The aim is to find the biaxial strain in the (001) plane at which NiIrGe2 (P2_1/c) has a volume per atom of 14.35 Å³, to within 0.02 Å³. Runs are made with r2SCAN in VASP. Only the following settings can be run: -2.25, -1.5, -0.75 and 0 %.

The first run, at 0 %, gives 14.48 Å³. The value so far is too high. Since stretching a crystal usually gives it more volume, the next setting should lie on the side that corrects this, so the next run uses -0.75 %. It gives 14.35 Å³. The result falls within the tolerance. No further runs are needed.